## Screening chlorine-doped crystals by change in volume per atom

Among 11 chlorine-doped crystals, I looked for one with a change in volume per atom of 0.61 %, within 0.10 %, calculating the change in volume per atom with r2SCAN in VASP 6.6.1 for one candidate at a time. Earlier calculations provide the distance to the site's neighbours for all of the candidates, which I list here.

| candidate | crystal structure | defect | mean distance to neighbours (Å) |
|---|---|---|---|
| ZrSiS | P4/nmm | Cl-doped, cell of 24 atoms | 2.77 |
| Mn6Ni16P7 | Fm-3m | Cl-doped, cell of 29 atoms | 2.25 |
| BaBrF | P4/nmm | Cl-doped, cell of 24 atoms | 3.38 |
| Zr2As3Se | P4mm | Cl-doped, cell of 24 atoms | 2.90 |
| CdTe | zinc blende | Cl-doped, cell of 32 atoms | 2.82 |
| BaRuO3 | P6_3/mmc | Cl-doped, cell of 30 atoms | 2.40 |
| Zr2SnC | P6_3/mmc | Cl-doped, cell of 32 atoms | 2.51 |
| Ta3NbC4 | P-6m2 | Cl-doped, cell of 32 atoms | 2.58 |
| Zr3HfSi4S4 | I4mm | Cl-doped, cell of 24 atoms | 2.76 |
| GaSb | zinc blende | Cl-doped, cell of 32 atoms | 2.73 |
| LiF | wurtzite | Cl-doped, cell of 36 atoms | 2.25 |

In earlier results for chlorine-doped crystals, the distances to the site's neighbours and changes in volume per atom mostly move in opposite directions, a larger distance to the site's neighbours going with a smaller change in volume per atom. I used this when choosing among the candidates.

The first calculation, for Cl-doped Zr2As3Se, gave -0.03 %. As the value was too low, I moved to Cl-doped ZrSiS, whose distance to the site's neighbours of 2.77 Å is smaller. It gave 0.61 %. This crystal is therefore the one sought, found after two runs.